Finding a wanted electron affinity among sheets that contain sulfur

Which of 11 sheets that contain sulfur has an electron affinity of 5.136 eV, to within 0.060 eV? We calculate the electron affinity one candidate at a time with PBEsol in Quantum ESPRESSO 7.5. The band gap of each candidate is known from previous calculations and is given in the table.

```
candidate  band gap (eV)
Sc2Ge2S5             0.9
Sn4TeSeS2            0.8
BiSb3S6              0.7
TiSn2S6              0.5
HgSbSeS2             1.0
WMoS2O2              1.3
PdPtTe2S2            1.1
Bi4Sb2S9             0.6
Zr4Se3S5             0.6
BiPS3                0.7
GaBiS3               1.7
```

For sheets that contain sulfur, earlier results suggest that as the band gap rises, the electron affinity tends to fall. That helps in choosing which candidate to try.

For Zr4Se3S5, the first candidate, the electron affinity is 5.303 eV. We need a lower value, so we choose BiSb3S6 with its larger band gap of 0.7 eV. It gives 5.168 eV. This crystal is the one we were looking for.